The task is to find, among 10 crystals of two elements, one with a volume per atom of 24.35 Å³ (within 0.60 Å³). Candidates are calculated one by one using BLYP+D3(BJ) in VASP 6.6.1.

The mean atomic mass of each candidate is known in advance and listed here.

```
candidate            mean atomic mass (u)
ZrO2 (P4_2/nmc)                     41.07
CuI (Cmcm)                          95.22
TlF (I4/mmm)                       111.69
InP (zinc blende)                   72.90
SiC (wurtzite)                      20.05
AlRu (CsCl type)                    64.03
Si3N4 (P-43m)                       20.04
CaNi2 (cubic Laves)                 52.49
AuW (zinc blende)                  190.41
SiO2 (P4_12_12)                     20.03
```

The choice is guided by earlier results for crystals of two elements. There, crystals with a higher mean atomic mass mostly had a larger volume per atom.

Candidate one is SiC, which gives 10.27 Å³.

Since the result is too low, we turn to TlF, which has a higher mean atomic mass (111.69 u). It gives 27.31 Å³.

The linear estimate is a mean atomic mass of about 95.77 u. CuI, whose mean atomic mass is 95.22 u, comes nearest and gives 24.59 Å³.

This crystal meets the target, and we stop.